## Finding the biaxial strain in the (001) plane that gives ZnCdPt2F12 (P-1) a target volume per atom

For ZnCdPt2F12 (P-1), we search for the biaxial strain in the (001) plane that gives a volume per atom of 14.175 Å³ within 0.030 Å³, using PBE in Quantum ESPRESSO 7.5. A run is possible at -4.5, -3, -1.5 and 0 %, and at no setting in between or beyond.

The search begins at -4.5 %, which gives 13.604 Å³.

Because the value is too low and stretching a crystal usually gives it more volume, the search chooses -3 % next. That run returns 13.771 Å³.

A straight line through the last two runs reaches the target at about +0.6 %. The nearest available setting is 0 %, which gives 14.155 Å³.

This lies within the tolerance, so the search stops.